## Biaxial strain in the (0001) plane as a control parameter for the minimum direct gap of SiC (wurtzite)

The question is at which biaxial strain in the (0001) plane the minimum direct gap of SiC (wurtzite) reaches 5.070 eV, within 0.010 eV. We answer it with G0W0@LDA calculations in ABINIT. The calculations used structures that had first been relaxed with PBE. Keep in mind that calculations are possible at -1, -0.5, 0, +0.5 and +1 % and at no other settings.

Run 1 is made at 0 %. Result: 4.965 eV. This is too low, and one point alone does not tell us which way to move. The second run, at -1 %, gives 5.110 eV. A straight line through the two latest points gives about -0.72 %. We run the nearest available setting, -0.5 %, and get 5.037 eV. The target of 5.070 eV is enclosed by the results for -1 % and -0.5 %, two neighbouring settings, but the tolerance is met by neither. The nearer result belongs to -0.5 % and is 5.037 eV. If one joins the two results by a straight line, it crosses the target at about -0.73 %.